Among 13 crystals of space group P-43m, one with an elastic constant C12 of 22.51 GPa (within 3.00 GPa) is sought. Candidates are calculated one after the other with LDA in GPAW.

Earlier calculations provide formation energy for all candidates, as summarised below.

```
candidate  formation energy (eV/atom)
TiSi3Ge4                        0.250
Na2Mg3Te4                      −0.794
NbAg3S4                        −0.521
NbCu3S4                        −0.698
Au4BrN                          0.580
Si4Ge3C                         0.213
AlGa3P4                        −0.442
Cu3SbTe4                        0.051
Si7Sn                           0.068
SnC7                            1.299
In4SbP3                        −0.157
Cu3PSe4                        −0.115
Al4AsP3                        −0.571
```

For crystals of space group P-43m, earlier results show that a higher formation energy mostly goes with a higher elastic constant C12. This was used to guide the choice.

Starting with Cu3PSe4, a value of 70.90 GPa is found.

To bring the result down, Na2Mg3Te4 was tried, having a lower formation energy of −0.794 eV/atom. It gives 23.63 GPa.

This crystal is thus the one that was sought, found after two runs.